# Finding the strain along [001] under uniaxial stress that gives ZrSi4GeN8 (Pm) a chosen band gap

At which strain along [001] under uniaxial stress does the band gap of ZrSi4GeN8 (Pm) reach 2.151 eV, within 0.009 eV? Calculations with LDA in SIESTA answer this. Before these calculations, the structures had been relaxed with PBE. Runs can only be done at 0, +1, +2 and +3 %.

Starting at 0 %, the calculation gives 2.322 eV. The result of the first run, taken at an end of the available settings, is too high. This leaves the settings on one side only. With +1 %, the calculation gives 2.268 eV. A straight line through the last two runs reaches the target at about +3.2 %. The nearest available setting is +3 %, which gives 2.146 eV. That meets the target within the tolerance, so the search finishes with three runs.

Below is a summary of all the runs, kept in the order in which they were done.

```
strain (%)  band gap (eV)
0                   2.322
1                   2.268
3                   2.146
```